Among 11 crystals of four elements, I am looking for one with a mean nearest-neighbour distance of 2.45 Å, within 0.03 Å. I calculate the mean nearest-neighbour distance one candidate at a time with PBEsol in VASP. The mean atomic mass of each candidate is already known and is listed below.

```
candidate,mean atomic mass (u)
BaSrLi2Cl6 (P4/mmm),45.15
LaMgScO4 (I4mm),38.88
Ti3VC2N2 (Cm),30.82
ZrIr2MoSi2 (Pmc2_1),104.63
TaNbAl2O8 (Cm),37.98
NaScPd6O8 (Pm-3),52.15
Ga3BAs3N (Cm),57.34
ZnCdHg2S4 (Pm),88.40
In2Ni2SnSb (P-4m2),97.92
Ba2CoB6O12 (R-3),28.12
Zn2CdSnO4 (P3m1),53.23
```

To choose the next candidate, I relied on earlier results for crystals of four elements: in these, a higher mean atomic mass mostly comes with a larger mean nearest-neighbour distance. The first candidate is TaNbAl2O8, with a mean nearest-neighbour distance of 1.86 Å. Since the result is too low, I moved to ZnCdHg2S4, whose mean atomic mass is higher at 88.40 u. The result is 2.43 Å. This crystal is the one that matches the target of 2.45 Å, so the search is complete.